**Crystals of space group R3m that contain tellurium screened for a given effective hole mass**

Calculations with optB88-vdW in CP2K were run one candidate at a time to find which of 8 crystals of space group R3m that contain tellurium had an effective hole mass of 1.3 mₑ, within 0.1 mₑ. The band gap of each candidate was already known from earlier calculations and is listed below.

```
candidate    band gap (eV)
GeBiSbTe4             0.32
Ge4PbTe2Se3           0.61
SnBiSbTe4             0.35
GeBi2Te4              0.39
BiSbTeSe2             0.38
Sc2TeSe2              0.49
GeSb2Te2S2            0.49
MoTe2                 0.77
```

Earlier results for crystals of space group R3m that contain tellurium showed that those with a larger band gap mostly had a larger effective hole mass, and this guided the choice of candidates.

First, BiSbTeSe2 was calculated, giving an effective hole mass of 0.2 mₑ.

With the result too low, we chose MoTe2, whose band gap of 0.77 eV was larger. Its calculation gave 1.3 mₑ.

This was the crystal in question, found after two runs.